For WMo7 (P2/m), the aim is a volume per atom of 15.55 Å³, within 0.02 Å³, and the quantity to be varied is the biaxial strain in the (100) plane. The calculations were carried out at the EAM level in LAMMPS. Calculations are, however, available only at -0.8, 0, +0.8 and +1.6 %, so the answer must be drawn from these settings alone.

Starting at 0 %, one obtains 15.69 Å³. -0.8 % is the setting taken next. The reasoning is straightforward: the value is at present too high, and stretching a crystal usually gives it more volume. At -0.8 % the calculation gives 15.55 Å³. The target of 15.55 Å³ is thereby met to within the tolerance, and the search stops here.